At which biaxial strain in the (100) plane does the mean nearest-neighbour distance of VNi2 (Immm) reach 2.4355 Å, within 0.0020 Å? This is answered by calculations with LDA in CP2K. For this question, the available settings are -1.5, -1, -0.5 and 0 % only.

At 0 %, the starting point, the result is 2.4590 Å. The value so far is too high. Since stretching a crystal usually moves its atoms apart, the next setting is -0.5 %, which gives 2.4480 Å. A straight line through the last two points puts the target near -1.07 %. We run at -1 %, the nearest available setting, and obtain 2.4359 Å. Since this value is within the tolerance, no further run is needed. In total, the search took three runs.